### A crystal with a chosen mean nearest-neighbour distance among crystals of space group P4/mmm

We search 10 crystals of space group P4/mmm for one with a mean nearest-neighbour distance of 2.83 Å within 0.02 Å, calculating the mean nearest-neighbour distance with r2SCAN in the unnamed plane-wave code for one candidate at a time. Each candidate's mean atomic mass, known in advance, appears in the table below.

```
candidate  mean atomic mass (u)
AlRu2Ge                    75.4
SrTiBi2O6                  64.9
Ba2TiRuO6                  52.0
CuGeTeSe                   85.7
AuPdSn4                   129.7
TiAl5Cu                    35.2
MgZn2Cu                    54.7
AlRu3Mo2                   87.0
Zr2TiTaN4                  58.4
RbZn4As3                   71.5
```

For crystals of space group P4/mmm, earlier results link a higher mean atomic mass to a larger mean nearest-neighbour distance in most cases, which directs the search.

The first candidate, MgZn2Cu, gives 2.61 Å. To bring the value up, we select AlRu2Ge, whose mean atomic mass of 75.4 u is higher, and obtain 2.58 Å. The calculation for AlRu2Ge runs against the rule of thumb and moves away from the target, so factors besides mean atomic mass play a role. We continue. Being below the target, this points to a crystal with a higher mean atomic mass, and AlRu3Mo2, at 87.0 u, yields 2.63 Å. This is too low, so we turn to a crystal with a higher mean atomic mass: AuPdSn4, with 129.7 u, gives 2.84 Å. With this result, the search finds the crystal that matches the target of 2.83 Å.